# Reaching a set mean nearest-neighbour distance in Re2Mo2Se3S5 (Cm) by changing the biaxial strain in the (100) plane

Target: a mean nearest-neighbour distance of 2.425 Å for Re2Mo2Se3S5 (Cm), with a tolerance of 0.001 Å. We vary the biaxial strain in the (100) plane and calculate each case with PBE+D3(BJ) in the unnamed code. Any run has to use one of 0, +1.2, +2.4 and +3.6 %. Settings in between are not available.

Starting from 0 %, we obtain 2.422 Å. We are too low at the moment. We know that stretching a crystal usually moves its atoms apart. That points to +2.4 %, which gives 2.429 Å. A straight line through the last two runs reaches the target at about +1.0 %. The nearest available setting is +1.2 %, and it gives 2.425 Å. That is inside the tolerance. No further runs are needed.

Laid out in one table, in the order they were done, the runs look like this:

```
strain (%)  mean nearest-neighbour distance (Å)
0                                         2.422
2.4                                       2.429
1.2                                       2.425
```